Goal: find, among 11 crystals of the WC type, one with a volume per atom of 12.9 Å³ (±0.4 Å³). Each candidate is calculated in turn with LDA in SIESTA.

Known mean atomic mass of each candidate:

```json
[
  {"candidate": "TiCu", "mean atomic mass (u)": 55.7},
  {"candidate": "MoSb", "mean atomic mass (u)": 108.9},
  {"candidate": "TiC", "mean atomic mass (u)": 29.9},
  {"candidate": "WN", "mean atomic mass (u)": 98.9},
  {"candidate": "MgBi", "mean atomic mass (u)": 116.6},
  {"candidate": "GaN", "mean atomic mass (u)": 41.9},
  {"candidate": "InAg", "mean atomic mass (u)": 111.3},
  {"candidate": "IrRu", "mean atomic mass (u)": 146.6},
  {"candidate": "SnC", "mean atomic mass (u)": 65.4},
  {"candidate": "AlN", "mean atomic mass (u)": 20.5},
  {"candidate": "InN", "mean atomic mass (u)": 64.4}
]
```

Earlier results for crystals of the WC type show that a higher mean atomic mass mostly goes with a larger volume per atom, which guides the choice here.

Starting with InAg: 19.3 Å³. Above the target. A lower mean atomic mass is tried with InN (64.4 u), which gives 13.0 Å³. This crystal fits, so the search stops.